The lattice parameter c of Al2O3 (R-3c) is to be brought to 12.9819 Å, within 0.0060 Å, by adjusting the pressure. All runs use rigid-ion Morse in LAMMPS. The admissible settings are limited to 0, 2, 4 and 8 GPa.

Starting at 0 GPa, the value obtained is 13.0120 Å. At this stage the result is too high. It is known that pressure usually shortens the lattice parameters. The search therefore moves to 2 GPa, where the value is 12.9791 Å. At 2 GPa, the result of 12.9791 Å lies within the tolerance, and the search ends after two runs. By interpolation, a value of precisely 12.9819 Å corresponds to roughly 1.83 GPa.